Here the strain along [001] under uniaxial stress is varied until the volume per atom of TiN (rock salt) comes to 9.69 Å³, allowing 0.01 Å³ either way. Each run is a PBE calculation in CP2K. The set of settings is fixed at 0, +1.2, +2.4 and +3.6 %, and runs outside that set are not possible.

A first run at 0 % comes out at 9.61 Å³.

So far the result is too low, and because stretching a crystal usually gives it more volume, the search moves to +2.4 %. That run gives 9.77 Å³.

Drawing a straight line through the last two points puts the target near +1.2 %. I used +1.2 %, the closest available setting, and got 9.69 Å³.

That is within tolerance of the target, so the search stops here.

Below is a summary of the runs discussed so far, listed in the order they were done.

| strain (%) | volume per atom (Å³) |
|---|---|
| 0 | 9.61 |
| 2.4 | 9.77 |
| 1.2 | 9.69 |